Finding the thickness of a hydrogen-capped film with (110) faces that gives SiC (zinc blende) a chosen ionisation energy

We want to find the thickness of a hydrogen-capped film with (110) faces at which SiC (zinc blende) has an ionisation energy of 5.343 eV, give or take 0.008 eV. To do so, we run calculations with r2SCAN in VASP. It helps to keep in mind that the calculations cover just 4.6, 6.2, 7.7 and 9.2 Å, and nothing beyond these settings.

The search opens at 7.7 Å, with a result of 5.296 eV. The value is below the target, but from one run we cannot yet tell which way the setting should change. A second run at 4.6 Å gives 5.433 eV. Since the runs at 4.6 Å and 7.7 Å bracket the target, we try 6.2 Å, which lies between them, and get 5.348 eV. The target of 5.343 eV has now been reached closely enough, and the search finishes after three runs.